### Picking one of the crystals that contain tin by its band gap

Among 8 crystals that contain tin, we are looking for one whose band gap is 4.47 eV, to within 0.08 eV. Each candidate is calculated in turn with PBE0@PBE in GPAW. The structures used here come from an earlier relaxation with r2SCAN.

The table below lists the mean atomic mass of each candidate, which is already known.

| candidate | structure | mean atomic mass (u) |
|---|---|---|
| GeSnSeS3 | P1 | 61.08 |
| Si3Sn | C2/m | 50.74 |
| Sr3Sn2O7 | Cmcm | 51.02 |
| CsLaSn2O6 | P4/mmm | 60.52 |
| Cd2Sn3O8 | C2/m | 54.53 |
| WSnO5 | Pm | 54.65 |
| Si2GeSnO8 | Immm | 31.29 |
| SnO2 | C222_1 | 50.24 |

Among crystals that contain tin, a higher mean atomic mass usually goes with a smaller band gap, according to earlier results. This helps us decide which candidate to try next. Starting with CsLaSn2O6, we find a band gap of 3.33 eV. That is too low, so next we take a crystal with a lower mean atomic mass: Sr3Sn2O7, whose mean atomic mass is 51.02 u. It gives 4.75 eV. From a straight line through the previous two results, the target should sit at a mean atomic mass near 52.89 u. The best match left is Cd2Sn3O8, whose mean atomic mass is 54.53 u, and it gives 3.54 eV. Here the search stops. If we follow the rule that guided it and take the results so far into account, the wanted crystal should have a mean atomic mass no lower than 51.02 u and no higher than 54.53 u. No untried candidate lies in that interval. Our closest result was for Sr3Sn2O7, which gave 4.75 eV.